GaP (zinc blende): thickness of a film with (110) faces required for a target surface energy

We seek the thickness of a film with (110) faces at which the surface energy of GaP (zinc blende) reaches 0.700 J/m² within 0.009 J/m², using calculations with PBEsol in VASP. Computations were restricted to 3.8, 7.7, 11.5 and 15.4 Å.

The first run, at 15.4 Å, gives 0.885 J/m². The first run used an extreme setting and gave a value above the target, so only settings on one side remain. The next is 11.5 Å, which gives 0.882 J/m². Right direction, but not far enough. The next run, at 3.8 Å, gives 0.700 J/m². The result matches the target of 0.700 J/m² within tolerance, and no further runs are needed.